This search covers 12 crystals that contain sulfur. The target band gap is 1.905 eV, within 0.100 eV. Candidates are calculated one after the other with r2SCAN in VASP.

Known values of formation energy from earlier calculations are given in the table for each candidate.

```
candidate,formation energy (eV/atom)
SiGeS2O2 (C2),-1.4267
Na2SrSnS4 (I-42m),-1.3527
SrPb3S4 (Pm-3m),-1.1353
Al2TeS (P4/mmm),-0.2685
Hf6FeTeS (P-6),-0.5302
Li2ScAsS4 (C2/m),-1.3365
Ta2Nb4S15 (Cm),-0.8578
ScTaS2 (P-6m2),-1.1122
CaCu2S2 (I4/mmm),-1.0029
Cd4SeS3 (Pm),-0.7825
Zr2SN2 (P-3m1),-2.0166
BeCd3SeS3 (R3m),-0.8259
```

Earlier data on crystals that contain sulfur: formation energy and band gap mostly move in opposite directions. So a higher formation energy points to a smaller band gap. This guides the selection.

1. Run 1 is for Na2SrSnS4. It gives 2.964 eV.
2. This is too high. The next choice is Ta2Nb4S15, whose formation energy is higher, at −0.8578 eV/atom. It gives 0.480 eV.
3. A linear estimate places the target near a formation energy of −1.1417 eV/atom. The next candidate is SrPb3S4 (−1.1353 eV/atom), the closest of those remaining, with a result of 0.795 eV.
4. Too low. So the next candidate has a lower formation energy. This is Li2ScAsS4, at −1.3365 eV/atom. Result: 1.805 eV.

This crystal meets the target. The search is complete.